One candidate at a time, the effective hole mass is calculated with r2SCAN in GPAW until one of 9 crystals of space group P4/mmm gives 1.802 mₑ within 0.070 mₑ.

Candidates and their minimum direct gap from prior calculations:

```
candidate   minimum direct gap (eV)
CsCdIBr2                      1.253
CsPbIBr2                      1.732
Sr3Zr2PbO9                    2.321
RbN3                          4.275
Ba3TiSn2O9                    2.413
RbTlH2                        1.554
CsPbI2Br                      1.687
CaMgS2                        3.026
HfTiPb2O6                     1.994
```

For crystals of space group P4/mmm, minimum direct gap and effective hole mass have mostly risen together in earlier results: a larger minimum direct gap, a larger effective hole mass. Candidates are picked accordingly.

Run 1: CsCdIBr2. Result 0.714 mₑ. A larger minimum direct gap should raise the result. Candidate Ba3TiSn2O9 (2.413 eV) gives 1.810 mₑ. This crystal is the one sought. Search complete.